The question here is which of 12 crystals of space group Cmmm that contain sulfur has a bulk modulus of 59 GPa, within 1 GPa. The bulk modulus is calculated with MACE-MPA-0 in MACE, for one candidate at a time. As a starting point, the following table lists the formation energy for each candidate, as known from earlier calculations.

```
candidate     formation energy (eV/atom)
Bi4TeSO4                          -1.044
ZrTiSe2S2                         -1.164
Mg6ZnCdS8                         -1.191
AlWS4                             -0.555
HfTiS2O2                          -2.177
HfTiS4                            -1.299
Sn8Pb2Te8SeS                      -0.346
GeSnS2O2                          -0.789
TiSnS2O2                          -1.385
TiNbS4                            -1.029
BiSbS2O2                          -0.592
HfNb3S8                           -0.993
```

Earlier results for crystals of space group Cmmm that contain sulfur show that those with a higher formation energy mostly have a lower bulk modulus. This guides the choice among the candidates.

The first candidate is HfNb3S8, whose bulk modulus comes out as 90 GPa. Since the result exceeds the target, we turn to a higher formation energy and take Sn8Pb2Te8SeS, with -0.346 eV/atom, which gives 38 GPa. On a linear estimate from the last two results, the target corresponds to a formation energy of roughly -0.607 eV/atom. The closest remaining candidate is BiSbS2O2, at -0.592 eV/atom, which yields 71 GPa. Joining the last two results by a straight line suggests a formation energy of about -0.503 eV/atom for the target. Among the crystals not yet calculated, AlWS4, with -0.555 eV/atom, lies nearest, and its result is 59 GPa. This is the crystal that was sought, and the search ends here.